This search looks for the biaxial strain in the (0001) plane that brings the volume per atom of MoS2 (P6_3/mmc) to 17.58 Å³, to within 0.05 Å³, using vdW-DF-cx calculations in SIESTA. Runs are available only at the following settings: 0, +1.2, +2.4 and +3.6 %.

Starting at +3.6 %, the run returns 18.63 Å³. The result is too high, and because stretching a crystal usually gives it more volume, the search moves to +2.4 %. This run gives 18.29 Å³. A straight line through the last two runs reaches the target at about -0.1 %. The nearest available setting is 0 %, which gives 17.57 Å³. This value is close enough to the target, and the search stops here.